Pressure as a control parameter for the density of Ge3SnS4 (Pmmm)

The density of Ge3SnS4 (Pmmm) was calculated with VASP 6.6.1 at the r2SCAN level for several values of the pressure, until a value of 4.732 g/cm³ was reached within 0.005 g/cm³. No runs are possible at settings other than 0, 0.5, 1 and 1.5 GPa.

A value of 4.628 g/cm³ resulted from the initial run at 0 GPa. The value obtained so far was too low. Since pressure raises the density, the search moved to 0.5 GPa, which gave 4.662 g/cm³. The target is reached at about 1.53 GPa according to a straight line through the last two results. At 1.5 GPa, the closest available setting, 4.731 g/cm³ was found. The target of 4.732 g/cm³ is thus met within the tolerance, and the search was concluded after three runs.